**A search over share of Ga replaced by Hg for a target distance to the site's neighbours of Ga3AsP2 (Cm)**

This section searches for the share of Ga replaced by Hg that brings the distance to the site's neighbours of Ga3AsP2 (Cm) to 2.4925 Å, within 0.0007 Å. All runs use PET-OMAD-S in UPET. We can only run the calculations at 0, 5.56, 8.33 and 16.67 %.

The first run, at 16.67 %, gives 2.5058 Å.

I start at one end of the range, and the result is too high. This leaves settings on one side only. With 5.56 %, the value becomes 2.4928 Å.

This meets the target of 2.4925 Å within the tolerance, and the search finishes after two runs.